**Finding the biaxial strain in the (001) plane that gives AlN (rock salt) a target minimum direct gap**

Here I determine, with r2SCAN+D3(BJ) calculations in GPAW 26.7.0, the biaxial strain in the (001) plane at which AlN (rock salt) has a minimum direct gap of 6.410 eV within 0.020 eV. I used structures that had been relaxed beforehand with r2SCAN. Only the settings -0.5, 0, +0.5 and +1 % can be calculated here.

The run at 0 % comes first and gives 6.599 eV. Too high so far. Since a single run does not fix the direction, I run at -0.5 % as well and get 6.648 eV. The direction was wrong. At +0.5 %, on the other side, I get 6.481 eV. The last two runs, joined by a straight line, point to about +0.93 %. I take +1 % as the nearest setting and obtain 6.361 eV. The search ends without a match. The target, 6.410 eV, falls between the results for the neighbouring settings +0.5 % and +1 %, and neither result is within the tolerance. My best run is +1 %, with 6.361 eV. A linear estimate between the two gives about +0.80 %.